### Worked example: choosing from crystals of space group Immm by maximum instantaneous d-shell moment

We are given 10 crystals of space group Immm and wish to find one whose maximum instantaneous d-shell moment lies within 0.080 μB of 1.794 μB. The maximum instantaneous d-shell moment is computed for a single candidate at a time, with PBEsol+DMFT in w2dynamics 1.1.5 on the bands of Quantum ESPRESSO 7.5. All geometries were taken from earlier relaxations with r2SCAN. The DMFT results are for the paramagnetic state at 600 K. We begin with the maximum lasting d-shell moment of each candidate, known from previous calculations and set out below.

```
candidate,max. lasting moment of a d shell (μB)
Sr2PdO3,0.0
PdRh2,0.2
AlIn2Fe3Co6,2.6
Mg2NbO3,1.1
PtRu2,0.1
PtRh2,0.2
Sr2CuSO2,0.0
NiRh2,0.2
Sr3Mn2O5,4.6
Pd2Mo,0.2
```

For crystals of space group Immm, earlier results indicate that the maximum instantaneous d-shell moment is mostly larger where the maximum lasting d-shell moment is larger. We let this steer the search.

The search opens with PdRh2, which gives 1.319 μB.

Since the value is too low, we choose Mg2NbO3, with a larger maximum lasting d-shell moment of 1.1 μB, and obtain 1.805 μB.

This is the crystal we were looking for, so the search ends here.